This search goes through 12 crystals of three elements to find one whose formation energy is -2.5809 eV/atom, within 0.1000 eV/atom. Candidates are run one at a time with r2SCAN in VASP. We start from the mean nearest-neighbour distance of the candidates, taken from earlier calculations and collected in the table below.

| candidate | structure | mean nearest-neighbour distance (Å) |
|---|---|---|
| Ga4NiIr3 | Im-3m | 2.60 |
| BaZrS3 | Pnma | 2.67 |
| Mg2TeSe | I-42d | 2.64 |
| WSiGe | C2/m | 2.61 |
| WPbO4 | P2_13 | 1.88 |
| W2SiGe | Pmmm | 2.57 |
| ScGaO3 | R3c | 1.96 |
| MnAg2Sn | Heusler | 2.88 |
| Mg3Zn5Te8 | Pm | 2.68 |
| WSnO5 | Cc | 1.87 |
| SrHfO3 | P4/mbm | 2.18 |
| Sr2CuO3 | Immm | 2.14 |

In earlier results for crystals of three elements, the formation energy has mostly been higher where the mean nearest-neighbour distance is larger, so the mean nearest-neighbour distance serves as a guide for picking candidates. We start with Mg3Zn5Te8, which gives -0.7378 eV/atom. Too high, so we choose a smaller mean nearest-neighbour distance. The next candidate is Sr2CuO3 (2.14 Å), which gives -2.3400 eV/atom. A linear estimate based on the last two results points to a mean nearest-neighbour distance of about 2.06 Å. The nearest candidate still available is ScGaO3, with 1.96 Å. It gives -2.9474 eV/atom. At this point the search has run out of useful candidates. Based on what we have computed and on the rule we followed, the wanted crystal should have its mean nearest-neighbour distance somewhere between 1.96 Å and 2.14 Å. None of the remaining candidates does. The closest we came was Sr2CuO3, with -2.3400 eV/atom.